I looked for a crystal among 11 crystals that contain tin whose band gap is 3.3 eV to within 0.1 eV, computing one at a time with HSE06 in VASP. Relaxation was done separately, with r2SCAN. The table gives the mean atomic mass, known beforehand for all candidates.

| candidate | structure | mean atomic mass (u) |
|---|---|---|
| In2CdSnAs2P2 | Fmm2 | 84.1 |
| NiCu5Sn2 | Pmm2 | 76.7 |
| Mg4SiSnO8 | F-43m | 26.6 |
| Sr3Ti2SnO9 | P4/mmm | 41.4 |
| Zn2GeSn2O8 | C2/m | 43.8 |
| ZnSn3Te4 | P4/mmm | 116.5 |
| Si5Ge6Sn | P3m1 | 57.9 |
| SnPb4Te5 | R-3m | 158.6 |
| SnSeS | I2_12_12_1 | 76.6 |
| Si6Ge2Sn3C | Cm | 56.8 |
| Si3Sn | Pmn2_1 | 50.7 |

Among crystals that contain tin, those with a higher mean atomic mass have mostly had a smaller band gap in earlier results. That guides which candidate to try.

SnPb4Te5 goes first and gives a band gap of 1.0 eV. Fell short. Next, ZnSn3Te4, whose mean atomic mass is lower at 116.5 u, gives 0.0 eV. The result of ZnSn3Te4 moved away from the target, so the mean atomic mass is only part of the picture. As the value fell short of the target, Zn2GeSn2O8, whose mean atomic mass is lower at 43.8 u, was calculated next and gave 3.3 eV. This crystal fits, so the search stops.